Finding the pressure that gives LiF (rock salt) a chosen volume per atom

Using PBEsol in Quantum ESPRESSO, we search for the pressure at which the volume per atom of LiF (rock salt) comes to 7.1 Å³, allowing a deviation of 0.1 Å³. The calculations cover only the settings 0, 3, 6 and 12 GPa.

At 0 GPa, the starting point, the calculation yields 8.0 Å³. So far the value is too high. Given that pressure lowers the volume per atom, the search turns to 6 GPa, where the calculation yields 7.4 Å³. The direction is correct, yet the step falls short. The next run, at 12 GPa, lies further on and yields 7.0 Å³. The result is close enough to the target of 7.1 Å³, so no further run is needed.

All runs from the preceding discussion appear in the table below in the order of their execution.

```
pressure (GPa)  volume per atom (Å³)
0                                8.0
6                                7.4
12                               7.0
```